This section describes a search among 14 crystals of space group P-6m2 for a Fermi velocity of 5.9 ×10⁵ m/s, allowing 0.2 ×10⁵ m/s. Candidates are calculated one at a time with PBE in Quantum ESPRESSO 7.5.

The following table gives the volume per atom for each candidate. All values come from earlier calculations.

| candidate | volume per atom (Å³) |
|---|---|
| Co2NiRu | 11.78 |
| CoCuAg2 | 14.79 |
| Ag2BiSb | 25.34 |
| TiCo2Ag | 14.02 |
| HfVN2 | 10.21 |
| InNi2Sb | 17.60 |
| CoRu2Mo | 13.67 |
| Co3Cu | 11.13 |
| SrAlSi | 24.93 |
| HfWC2 | 13.34 |
| Cu2AgSb | 18.38 |
| CoBC | 7.75 |
| VWN2 | 9.53 |
| ZrHf3 | 22.75 |

Among crystals of space group P-6m2, a larger volume per atom mostly goes with a higher Fermi velocity, as earlier results show. This tells us which candidates to try first. Starting with VWN2, we obtain a Fermi velocity of 4.3 ×10⁵ m/s. The result lies below the target, and we therefore turn to a crystal with a larger volume per atom: TiCo2Ag, whose volume per atom is 14.02 Å³. It gives 3.1 ×10⁵ m/s. For TiCo2Ag the value has moved the wrong way, although the volume per atom suggested otherwise. This is a reminder that the volume per atom is only a rough guide, and the search continues. To raise the value, the next candidate is ZrHf3, with a larger volume per atom, namely 22.75 Å³. Its result is 3.4 ×10⁵ m/s. Since the value is too low, we choose Ag2BiSb, which has a larger volume per atom of 25.34 Å³. The calculation yields 7.9 ×10⁵ m/s. Drawing a straight line through the last two results, we expect the target near a volume per atom of 24.19 Å³. The closest remaining candidate is SrAlSi (24.93 Å³), which yields 5.7 ×10⁵ m/s. Since the result falls within the tolerance, the search ends with this crystal.